Using r2SCAN in VASP 6.6.1, I searched for the biaxial strain in the (001) plane at which ZrNbN2 (P4/mmm) has a Fermi velocity of 9.74 ×10⁵ m/s, with a tolerance of 0.04 ×10⁵ m/s. The crystal structures had already been relaxed with PBEsol before these calculations were done. For this part of the report, the only settings that could be modelled were -4.5, -3, -1.5 and 0 %.

The search began with a run at 0 %, giving 8.94 ×10⁵ m/s. The first run used the setting at one end of the available range, and the value it gave was too low. This meant that only the settings on one side of it were left to try, so the next run used -3 %, which gave 9.44 ×10⁵ m/s.

A straight line through the last two runs reaches the target at about -4.8 %. The nearest available setting is -4.5 %, which gives 9.77 ×10⁵ m/s. This lies close enough to the target of 9.74 ×10⁵ m/s, and the search was therefore stopped after three runs.